## Searching over the pressure for a wanted mean nearest-neighbour distance of TiCo2IrSi4 (Pm)

At which pressure does the mean nearest-neighbour distance of TiCo2IrSi4 (Pm) reach 2.401 Å? We allow a tolerance of 0.002 Å and find the answer with PET-OMAD-S calculations in UPET 0.3.1. Before we look for an answer, keep in mind that calculations can only be run at a fixed set of settings, namely 0, 4, 8, 12 and 16 GPa.

We begin at 16 GPa. This first run gives 2.363 Å. At this point the result is too low. Here a basic fact helps us: pressure usually brings the atoms closer together. Following it, we choose 8 GPa for the next run and obtain 2.381 Å. A straight line through the last two runs reaches the target at about -0.9 GPa. The nearest setting available is 0 GPa, and it gives 2.400 Å. This is within the tolerance, so we stop. In total the search needed three runs.